Using PBE0 in PySCF, we calculate the minimum direct gap of 9 crystals that contain scandium one at a time until one reaches 1.342 eV, within 0.070 eV. The crystal structures entering these calculations had been relaxed with PBE in a prior step. The known mean atomic mass of each candidate is shown below.

```
candidate  structure  mean atomic mass (u)
ScInPN          P3m1                  51.2
ScGaN2          P3m1                  35.7
ScInN2         P-4m2                  46.9
ScInN2          P3m1                  46.9
ScBN2           P3m1                  20.9
ScAlN2          P3m1                  25.0
Sc3InN4        P-43m                  38.2
ScInAsN         P3m1                  62.2
ScGaCu2O4      P-3m1                  38.2
```

For crystals that contain scandium, earlier results indicate that the minimum direct gap is mostly smaller where the mean atomic mass is higher. This relation helps in choosing which candidate to try.

The search starts with ScBN2, whose minimum direct gap is found to be 4.034 eV. Since the value is too high, we move to a crystal with a higher mean atomic mass, namely ScInN2 (P-4m2) at 46.9 u. Its result is 3.475 eV. As the value is too high, the next candidate should have a higher mean atomic mass. For ScInAsN, with 62.2 u, the calculation gives 1.337 eV. That crystal meets the target within the tolerance, so the search concludes here, having taken three runs.